Using PBEsol in Quantum ESPRESSO, we search for the biaxial strain in the (11-20) plane that gives AlBN2 (R3m) a longitudinal speed of sound of 11.663 km/s, within 0.002 km/s. The choice is limited to -3, -2, -1 and 0 %, because runs were possible only at these settings.

The first run, at 0 %, gives 11.507 km/s.

With the first run at the limit of the range and its value too low, only the settings on the far side were left to try. -1 % came next and gave 11.607 km/s.

A straight line through the last two runs reaches the target at about -1.6 %. The nearest available setting is -2 %, which gives 11.658 km/s.

The value approached the target but did not reach it, so -3 % is tried next and gives 11.666 km/s.

The search ended without a match. Between the adjacent settings -3 % and -2 % the result passes 11.663 km/s, but neither setting is within the tolerance. The best is -3 %, with 11.666 km/s, and a straight line between the two points reaches the target at about -2.6 %.